### Candidates among films with (11-20) faces with a prescribed density of states near the Fermi level

Which of 12 films with (11-20) faces has a density of states near the Fermi level of 0.67 states/eV per atom, within 0.05 states/eV per atom? Candidates were calculated one after another with PBEsol in GPAW. Below, the candidates are listed together with their mean nearest-neighbour distance, taken from earlier calculations.

| candidate | crystal structure | film | mean nearest-neighbour distance (Å) |
|---|---|---|---|
| Nb2AlC(11-20) | P6_3/mmc | 4.6 Å | 2.265 |
| Si3Ge4C(11-20) | P3m1 | 7.5 Å | 2.215 |
| KAgMo2C2(11-20) | P-6m2 | 9.3 Å | 2.205 |
| Zr2Al(11-20) | P6_3/mmc | 4.9 Å | 2.869 |
| RbLi4La(11-20) | P6/mmm | 7.8 Å | 3.189 |
| SrLa(11-20) | WC type | 15.4 Å | 3.528 |
| PtTeSe(11-20) | P3m1 | 7.8 Å | 2.511 |
| AlAgAu(11-20) | R3m | 7.4 Å | 2.593 |
| TiAl(11-20) | WC type | 10.0 Å | 2.731 |
| CaAlSi(11-20) | P-6m2 | 4.2 Å | 2.633 |
| ZnGeAsP(11-20) | R3m | 5.9 Å | 2.320 |
| Fe2TeSe(11-20) | P-6m2 | 5.8 Å | 2.382 |

For films with (11-20) faces, earlier results indicate that the density of states near the Fermi level is mostly higher where the mean nearest-neighbour distance is larger. This served as a guide in the search.

For Zr2Al(11-20), the first candidate, the calculated density of states near the Fermi level is 1.61 states/eV per atom.

Being too high, the value calls for a smaller mean nearest-neighbour distance. For KAgMo2C2(11-20), with 2.205 Å, the result is 0.67 states/eV per atom.

This crystal is therefore the one sought, and the search ended after two runs.